# Finding the biaxial strain in the (111) plane that gives Li3Sb (Fm-3m) a wanted density

At which biaxial strain in the (111) plane does Li3Sb (Fm-3m) have a density of 3.28 g/cm³, within 0.02 g/cm³? We answer this question with MACE-MPA-0 calculations in MACE. The calculations are possible at -2.4, -1.2, 0, +1.2 and +2.4 % and at no other setting.

The search starts at 0 %, where the result is 3.36 g/cm³.

So far the result is too high. We know that stretching a crystal usually lowers its density. This points to +1.2 %, which yields 3.28 g/cm³.

This lies within the tolerance of the target, so the search ends after two runs.